The aim is a crystal among 14 crystals of three elements whose formation energy is -0.5606 eV/atom, within 0.1000 eV/atom. The formation energy is obtained with MACE-MPA-0+D3(BJ) in MACE for one candidate after another.

The candidates and their known mean atomic masses are:

| candidate | structure | mean atomic mass (u) |
|---|---|---|
| BiSb3Se6 | Cm | 104.8 |
| ZrSeS | C2/m | 67.4 |
| CeHfO4 | P4/mmm | 63.8 |
| CaAgAs | P-62m | 74.3 |
| LuPO4 | I4_1/amd | 45.0 |
| GeBiTe3 | R-3 | 132.9 |
| GaInO3 | R-3 | 46.5 |
| Sn2Se3S | Pm | 84.4 |
| Al2PN | P-6m2 | 24.7 |
| ZnSnO3 | Amm2 | 46.4 |
| AlGaO3 | Cm | 28.9 |
| InBi3S6 | R3m | 93.4 |
| BiSb3Te6 | Cm | 134.0 |
| ZnHg4Te5 | Imm2 | 150.6 |

Earlier results for crystals of three elements show that those with a higher mean atomic mass mostly have a higher formation energy. This trend guided the choice of candidates.

The first candidate is BiSb3Se6, with a formation energy of -0.3408 eV/atom.

The target lies below this value, so InBi3S6, at a lower mean atomic mass of 93.4 u, is calculated next: -0.5273 eV/atom.

This crystal meets the target of -0.5606 eV/atom, so the search stops here.